The aim is to find the biaxial strain in the (0001) plane at which the density of B5As2P3 (R3m) equals 3.75 g/cm³ to within 0.01 g/cm³. Calculations were performed with MACE-MPA-0 in MACE. Calculations are available only at 0, +1, +2 and +3 %.

A first run was made at 0 %. It gives 3.92 g/cm³.

Because stretching a crystal usually lowers its density and the present value is too high, setting +1 % was taken next. It gave 3.86 g/cm³.

The last two results, connected by a straight line, meet the target at about +2.8 %. At +3 %, the closest available setting, the result is 3.75 g/cm³.

The deviation from the target of 3.75 g/cm³ is within the tolerance, and the search ends after three runs.